### Step by step: screening films that contain yttrium for their ionisation energy

Using HSE06@PBE in GPAW 26.7.0, we calculate the ionisation energy of one candidate at a time, looking among 10 films that contain yttrium for one that gives 3.50 eV within 0.10 eV. The geometry of each crystal comes from an earlier relaxation with PBEsol, a separate method.

The table below lists the band gap of each candidate, taken from earlier calculations.

| candidate | crystal structure | film | band gap (eV) |
|---|---|---|---|
| Y2AlGaN4(010) | Cm | 3.5 Å | 2.686 |
| YGa2InN4(010) | – | 12 Å, Y at the surface | 1.656 |
| Ba2YNbO6(110) | Fm-3m | 11.9 Å | 3.960 |
| YTaO4(010) | P2_1/c | 7.4 Å | 5.384 |
| LaYO3(11-20) | P3m1 | 7.6 Å | 4.267 |
| LiYS2(11-20) | R-3m | 7.7 Å | 3.320 |
| YN(110) | rock salt | 6.9 Å | 1.887 |
| YHSe(11-20) | P-6m2 | 7.6 Å | 2.545 |
| Y2HfSiO7(010) | Cm | 4.6 Å | 4.720 |
| Y2TeO6(10-11) | R-3 | 4.9 Å | 4.682 |

Among films that contain yttrium, earlier results show that the ionisation energy is mostly higher when the band gap is larger. This guides our choice of candidate.

First up is Y2TeO6(10-11), for which we obtain 7.12 eV. To bring the value down toward the target, we try YN(110), with a smaller band gap of 1.887 eV. The result is 3.52 eV. We are now close enough to the target of 3.50 eV, and this crystal is the one we wanted.